Search among crystals that contain tin for a set Debye temperature

Which of these 9 crystals that contain tin has a Debye temperature of 710.8 K, within 20.0 K? We calculate the Debye temperature one candidate at a time, using GFN1-xTB in tblite 0.8.0. Earlier calculations give the volume per atom of each candidate:

```
candidate,volume per atom (Å³)
GeSn (P-3m1),28.6
Si2GeSn5 (Cm),29.1
Si5Sn3 (Pm),25.5
Si5GeSn2 (Pm),24.5
Si8Ge3Sn (Cm),23.2
Si2Ge5Sn3 (R3m),26.0
Si5GeSn2 (Cm),24.3
Si5SnC6 (P31m),11.6
Si6SnPb (P-42m),25.2
```

In earlier results for crystals that contain tin, volume per atom and Debye temperature mostly move in opposite directions. A larger volume per atom points to a lower Debye temperature. The next candidate is picked on that basis.

1. Start: Si5GeSn2 (Cm), with a Debye temperature of 323.7 K.
2. Too low. We choose Si5SnC6, with a smaller volume per atom of 11.6 Å³. It gives 797.5 K.
3. Above target. Next candidate: Si8Ge3Sn, whose volume per atom is larger at 23.2 Å³. Result: 380.5 K.

The search ends here without a match. The expected volume per atom lies between 11.6 Å³ and 23.2 Å³. This follows from the data collected and the rule used to pick candidates. The untried candidates all lie outside this range. Si5SnC6 came closest, with 797.5 K.